Calculations with r2SCAN in the unnamed code determine at which share of Mn replaced by Fe the maximum atomic spin moment of LiMnAsO4 (Pnma) reaches 4.190 μB within 0.002 μB. The accessible settings are limited to 0, 25, 50, 75 and 100 %.

At 0 %, the first run yields 4.202 μB. The first run, at the limit of the available settings, gave too high a value. Only the settings on one side are left, and 25 % is tried next: 4.195 μB. A straight line through the last two runs reaches the target at about 43 %. The nearest available setting, 50 %, gives 4.189 μB. This meets the target within tolerance, which ends the search.

The table below gives every run in chronological order.

<table>
<tr><th>share replaced (%)</th><th>max. spin moment of an atom (μB)</th></tr>
<tr><td>0</td><td>4.202</td></tr>
<tr><td>25</td><td>4.195</td></tr>
<tr><td>50</td><td>4.189</td></tr>
</table>